Selecting among crystals of two elements by density

We search 14 crystals of two elements for a density of 3.110 g/cm³, allowing 0.200 g/cm³. One candidate at a time is calculated with r2SCAN+D3(BJ) in GPAW.

The following table gives the known mean atomic mass for every candidate.

| candidate | structure | mean atomic mass (u) |
|---|---|---|
| SbAs | R3m | 98 |
| PtSe2 | CdI2 type | 118 |
| CO2 | I-42d | 15 |
| SnSe2 | CdI2 type | 92 |
| ZnS | wurtzite | 49 |
| BaCu | rock salt | 100 |
| InPd | rock salt | 111 |
| MoS2 | P-3m1 | 53 |
| FeGe2 | I4/mcm | 67 |
| SnO2 | rutile | 50 |
| SiC | wurtzite | 20 |
| GaN | wurtzite | 42 |
| MgB2 | P6/mmm | 15 |
| CdSe | wurtzite | 96 |

Earlier results hold a useful trend for crystals of two elements. Their densities mostly rise with their mean atomic masses, so a higher mean atomic mass points to a higher density, and this guides the choice.

For the first candidate, CdSe, the result is 5.597 g/cm³. The result is too high. With a lower mean atomic mass of 53 u, MoS2 is next and gives 4.989 g/cm³. Too high, so we move to a lower mean atomic mass. For SiC, with 20 u, the result is 3.235 g/cm³. The match is within the tolerance, so the search over crystals is complete.